## Maximum zone-centre phonon frequency without LO shift of TaNbN2 (P-6m2) as a function of biaxial strain in the (11-20) plane

This section describes a search for the biaxial strain in the (11-20) plane that brings the maximum zone-centre phonon frequency without LO shift of TaNbN2 (P-6m2) to 600.19 cm⁻¹, within 3.00 cm⁻¹. All runs use PET-MAD-S 1.6 in UPET. Calculations are available only at the following settings: 0, +1, +2 and +3 %.

An initial calculation at 0 % yields 669.54 cm⁻¹.

At the extreme setting used first, the computed value is too high. The remaining settings lie on a single side, and +1 % is taken next. It gives 639.33 cm⁻¹.

A linear estimate based on the last two results places the target near +2.3 %. The run is made at the closest available setting, +2 %, and yields 613.57 cm⁻¹.

The direction of the last step was correct, though the target was not yet reached. A run at +3 %, further along, yields 599.87 cm⁻¹.

This result is within the tolerance, and the search ends after four runs.

By interpolation between the runs, exactly 600.19 cm⁻¹ corresponds to a setting of approximately +2.98 %.